## Effective electron mass among crystals of three elements

We look among 10 crystals of three elements for one with an effective electron mass of 0.052 mₑ, within 0.008 mₑ. Each candidate is calculated separately with PBEsol+D3 in GPAW 26.7.0. We did not relax the structures again, since they had already been relaxed with r2SCAN.

The table below lists the minimum direct gap for each candidate, taken from earlier calculations.

```json
[
  {"candidate": "Al2CdS4", "structure": "I-4", "minimum direct gap (eV)": 2.762},
  {"candidate": "Na2HgS2", "structure": "I4/mmm", "minimum direct gap (eV)": 1.803},
  {"candidate": "Ga5As3P2", "structure": "Imm2", "minimum direct gap (eV)": 0.916},
  {"candidate": "AlGa2As3", "structure": "Cm", "minimum direct gap (eV)": 0.774},
  {"candidate": "LiMgSb", "structure": "P6_3mc", "minimum direct gap (eV)": 1.202},
  {"candidate": "AlGa2N3", "structure": "Imm2", "minimum direct gap (eV)": 2.532},
  {"candidate": "Zn5Cd3S8", "structure": "P3m1", "minimum direct gap (eV)": 1.120},
  {"candidate": "Al2CdTe4", "structure": "I-4", "minimum direct gap (eV)": 1.623},
  {"candidate": "Zn3BeS4", "structure": "P3m1", "minimum direct gap (eV)": 2.487},
  {"candidate": "MgZn5Te6", "structure": "Pmm2", "minimum direct gap (eV)": 1.272}
]
```

Among crystals of three elements, a larger minimum direct gap has so far mostly gone with a larger effective electron mass. This guides the choice of the next candidate.

The first calculation, for Zn3BeS4, gives 0.204 mₑ. The value exceeds the target, so MgZn5Te6, with a smaller minimum direct gap of 1.272 eV, comes next and gives 0.094 mₑ. A linear estimate from the last two points suggests a minimum direct gap near 0.808 eV. The closest remaining candidate is AlGa2As3, at 0.774 eV, which gives 0.053 mₑ. We have found the crystal we were looking for, after three runs.